# Crystals of space group Pm-3m: selecting by Young's modulus

Question: which of 10 crystals of space group Pm-3m has a Young's modulus of 62.46 GPa, within 10.00 GPa? The Young's modulus is calculated with LDA in SIESTA, one candidate at a time. From earlier calculations, the mean nearest-neighbour distance is known for every candidate. It is listed below.

| candidate | mean nearest-neighbour distance (Å) |
|---|---|
| Mg3CuO4 | 2.0831 |
| Cd4SO3 | 2.4098 |
| Ba3MgO4 | 2.6428 |
| Pb4TeSe3 | 3.0885 |
| NbW3C4 | 2.1759 |
| BaSr3Cl8 | 2.9752 |
| Hf3AlC | 2.3734 |
| Sr3PbS4 | 2.9562 |
| BaMg3O4 | 2.3718 |
| Ba3SrCl8 | 3.0115 |

In crystals of space group Pm-3m, the Young's modulus is mostly lower where the mean nearest-neighbour distance is larger. Earlier results show this, and we use it to choose. Ba3MgO4 is calculated first. It gives 122.23 GPa. The last result is too high. So a crystal with a larger mean nearest-neighbour distance is next: Sr3PbS4, with 2.9562 Å. It gives 88.65 GPa. Too high. Next comes a crystal with a larger mean nearest-neighbour distance, Ba3SrCl8 (3.0115 Å). Result: 39.31 GPa. The last result is too low. So a crystal with a smaller mean nearest-neighbour distance is next: BaSr3Cl8, with 2.9752 Å. It gives 40.69 GPa. After four runs, no crystal was found. The wanted crystal should have a mean nearest-neighbour distance from 2.9562 Å to 2.9752 Å. This follows from the results and from the rule that guided the search. None of the remaining candidates falls in that window. The nearest value came from BaSr3Cl8: 40.69 GPa.